We sought the share of O replaced by S at which the volume per atom of Ag2O (Pn-3m) reaches 20.41 Å³ within 0.40 Å³, using LDA calculations in SIESTA 5.4.2. Calculations are available only at the following settings: 0, 25, 50, 75 and 100 %.

The first setting, 0 %, gives a value of 16.87 Å³. The first run used the extreme setting and returned a value that was too low. This left settings on a single side of it, of which 50 % was tried next. The result was 20.34 Å³. This agrees with the target of 20.41 Å³ within the tolerance, and the search ends after two runs.